## The effective hole mass of H3C4S2NO (P-1) as a function of pressure

We search for the pressure that brings the effective hole mass of H3C4S2NO (P-1) to 0.707 mₑ within 0.010 mₑ, using HISS in the unnamed code. We take the crystal structures as relaxed with HSE06+D3 and do not relax them again. Runs are available at 0, 0.5, 1 and 1.5 GPa and at no other setting.

Our first run uses 0 GPa and returns 0.876 mₑ. With the first run at an end setting already too high, the search continues in the one direction left open. It tries 0.5 GPa and obtains 0.778 mₑ.

A straight line through the last two runs reaches the target at about 0.86 GPa. The nearest available setting, 1 GPa, gives 0.713 mₑ. This falls inside the tolerance, and no further run is needed.